To establish the strain along [0001] under uniaxial stress that gives FeNi5 (P-3m1) a uniaxial stress of -3.17 GPa, within 0.70 GPa, a series of EAM calculations is run in LAMMPS. Calculations are available only at -2.4, -1.2, +1.2 and +2.4 %.

The first run, at +1.2 %, gives 3.39 GPa.

So far the result is too high. It is known that more stretching needs more tensile stress. The search therefore moves to -1.2 %, and the result there is -3.59 GPa.

This is within the tolerance of the target, and the search ends here.

By interpolation between the runs, the exact target of -3.17 GPa would correspond to about -1.06 %.